The question is which of 15 crystals that contain gallium has a volume per atom of 22.2 Å³, within 0.6 Å³. The volume per atom is calculated for one candidate at a time with r2SCAN in VASP 6.6.1. As a guide, the mean atomic mass of all candidates is listed here.

```
candidate    structure  mean atomic mass (u)
GaN           P4_2/mnm                  41.9
GaAs3N4          P-4m2                  43.8
GaPt3           I4/mcm                 163.7
AlGa2InSb4        P222                  96.0
GaRu              Pnma                  85.4
Lu3GaO6             R3                  69.1
Mg2GaAgS4       Pmn2_1                  44.3
Al2Ga2SbN3          Cm                  44.6
Ga6Sb5P             Cm                  88.2
Ga3TlS4           I422                  67.7
Na3Al3Ga2N6        P-6                  26.7
ZrGa5Co         P4/mmm                  71.3
AlGa2N3           Imm2                  34.7
Ga2InSb2P        I-4m2                  88.1
LuGa2Ni2        I4/mmm                  86.4
```

Earlier results show that, for crystals that contain gallium, those with a higher mean atomic mass mostly have a larger volume per atom. The choice of candidates follows this. Starting with Ga6Sb5P, the calculated volume per atom is 27.3 Å³. Since the result is too high, I moved to a crystal with a lower mean atomic mass, namely Ga3TlS4 (67.7 u), which gives 22.7 Å³. That is within tolerance, so this crystal is the answer to the search.